It is to be found which of 9 crystals that contain gallium reaches an effective electron mass of 0.136 mₑ to within 0.020 mₑ. For this, r2SCAN calculations in VASP are run on one candidate at a time. The following table lists the band gap of the candidates, taken from earlier calculations.

```
candidate     structure  band gap (eV)
AlGa2BAs4            Cm          0.796
Mg2GaAgSe2S2     Pmn2_1          2.384
AlGa5Sb4As2          C2          0.645
AlGa3TlP5           R3m          0.984
Ga2HgS4            Aem2          1.442
GaBiTeO6           P312          2.826
Ga2CdO4          spinel          2.299
Ga2CuAuS4           I-4          0.809
BaZrGa2O6        P4/mmm          1.921
```

The selection is guided by a trend seen in earlier results for crystals that contain gallium: where the band gap is larger, the effective electron mass is mostly larger as well. A first calculation was made for BaZrGa2O6, giving 0.681 mₑ. Since the result was too high, AlGa5Sb4As2 was chosen next for its smaller band gap of 0.645 eV. A value of 0.043 mₑ was obtained. From a straight line through the last two points, the target is expected at a band gap of about 0.831 eV. The run was made for Ga2CuAuS4, whose band gap of 0.809 eV is closest, giving 0.129 mₑ. The target of 0.136 mₑ is met by this crystal, so the search is ended here.